PBE calculations with VASP 6.6.1 locate the biaxial strain in the (100) plane giving K4I2O (I4/mmm) a density of 2.862 g/cm³ (tolerance 0.008 g/cm³). The accessible settings are restricted to -2, -1, 0, +1 and +2 %.

A first calculation at -1 % yields 2.821 g/cm³. The result so far is too low. Given that stretching a crystal usually lowers its density, -2 % is run next and yields 2.864 g/cm³. This is within tolerance, and the search ends.